For CdTe (zinc blende), the pressure required for a density of 6.59 g/cm³ within 0.04 g/cm³ is located by successive r2SCAN+D4 runs in VASP 6.6.1. Calculations are available only at the following settings: 0, 2, 4 and 8 GPa.

The first setting, 4 GPa, yields 6.20 g/cm³.

The result so far is too low. Given that pressure raises the density, 8 GPa is chosen next and yields 6.57 g/cm³.

The target of 6.59 g/cm³ is thus reached within tolerance after two runs.